The task is to find, among 11 crystals that contain antimony, one with a shear modulus of 19.77 GPa within 1.00 GPa. Each candidate is calculated in turn with MACE-MPA-0 in MACE.

Earlier calculations give the following values of formation energy for the candidates.

<table>
<tr><th>candidate</th><th>structure</th><th>formation energy (eV/atom)</th></tr>
<tr><td>Y3Sb2S</td><td>P-3m1</td><td>-1.4101</td></tr>
<tr><td>BaFe2SbP</td><td>I4mm</td><td>-0.4959</td></tr>
<tr><td>Sc2TiSbO6</td><td>R3</td><td>-2.8753</td></tr>
<tr><td>GaIn2Sb3</td><td>C222_1</td><td>-0.1317</td></tr>
<tr><td>In3SbAs2</td><td>I-4m2</td><td>-0.1913</td></tr>
<tr><td>Rh2Sb</td><td>antifluorite</td><td>-0.3391</td></tr>
<tr><td>Mg3Sb2P4</td><td>P-43m</td><td>-0.1509</td></tr>
<tr><td>AlGa2SbAs2</td><td>C2</td><td>-0.3024</td></tr>
<tr><td>InAgSb2</td><td>P-6m2</td><td>0.0649</td></tr>
<tr><td>ZnSiBiSb</td><td>I2_12_12_1</td><td>0.1320</td></tr>
<tr><td>InAg5SbO6</td><td>P312</td><td>-0.8568</td></tr>
</table>

Since earlier results for crystals that contain antimony mostly pair a higher formation energy with a lower shear modulus, this trend directs the search. The search begins with InAgSb2, which gives 8.46 GPa. To bring the value up, BaFe2SbP is taken next, since its formation energy is lower (-0.4959 eV/atom). The result is 43.34 GPa. Next comes GaIn2Sb3, whose formation energy of -0.1317 eV/atom is nearest to -0.1169 eV/atom, where a straight line through the last two results reaches the target. It gives 20.27 GPa. Since this result meets the target within the tolerance, this crystal is the answer.